At what biaxial strain in the (0001) plane does the mean nearest-neighbour distance of Se (P3_221) reach 2.4564 Å, to within 0.0010 Å? We answer this with calculations using PBE+D3(BJ) in VASP 6.6.1. We can carry out runs at -3.6, -2.4, -1.2 and 0 % and at no other settings.

At -3.6 %, the starting point, the result is 2.4637 Å. An extreme setting was used first, and it produced a value above what we want. The search can only go one way from there. The next run, with -2.4 %, gives 2.4571 Å. This result lies within the tolerance, which completes the search.